Using tblite at the GFN1-xTB level, we search for the biaxial strain in the (001) plane that brings the strain normal to the plane of In6AsP5 (C222) to 3.1 % within 0.3 %. Within this study, simulations are restricted to -2.4, -1.2, +1.2 and +2.4 %.

At +1.2 %, the initial calculation yields −1.5 %.

The value so far is too low. Since a crystal that is stretched in a plane usually gets thinner across it, the next run uses −2.4 % and gives 3.0 %. Agreement with the target of 3.1 % is within the tolerance, which concludes the search after two runs.